The question is at what biaxial strain in the (0001) plane the density of Ta3Nb3V2N8 (P3m1) reaches 10.604 g/cm³, to within 0.020 g/cm³. It is answered by calculations with PBEsol in VASP. For reference, the available settings are -2.4, -1.6, -0.8 and 0 %, and no others.

The first run, at -1.6 %, gives 10.886 g/cm³. Because stretching a crystal usually lowers its density, and the current value is too high, 0 % is the setting to try next. It gives 10.604 g/cm³. That is near enough to 10.604 g/cm³. Search finished after two runs.